We seek the thickness of a film with (100) faces for which the mean nearest-neighbour distance of Ta8Pt (I4/mmm) equals 2.801 Å within 0.003 Å. The calculations are done with r2SCAN using the unnamed code. Runs were possible only at the settings 4.8, 9.6, 14.4 and 19.2 Å.

Run one is at 4.8 Å, with a result of 2.711 Å. Since the first setting lies at one end of the range, a result that is too low leaves only one side open. The search moves to 14.4 Å. This run gives 2.793 Å.

The target has not yet been reached in this direction. We go on to 19.2 Å. The result is 2.801 Å. This is close enough to the target value of 2.801 Å. The search therefore ends.